Using PBEsol in VASP 6.6.1, I searched for the pressure that brings the volume per atom of Pt2Ge (P6_3/mmc) to 15.128 Å³, within 0.020 Å³. Runs can be done at 0, 1.5, 3, 4.5 and 6 GPa and at no other setting.

At 0 GPa, the first run gave 15.304 Å³.

The current value is too high. Pressure lowers the volume per atom, so I chose 3 GPa as the next setting. It gave 15.062 Å³.

Following a straight line through the last two runs leads to about 2.2 GPa. The nearest available setting, 1.5 GPa, gave 15.181 Å³.

This search ended without a match. 1.5 GPa and 3 GPa are next to each other among the available settings, and their results enclose 15.128 Å³, yet both fall outside the tolerance. I record 1.5 GPa as the closest, with 15.181 Å³. Interpolating linearly between them puts the target at about 2.2 GPa.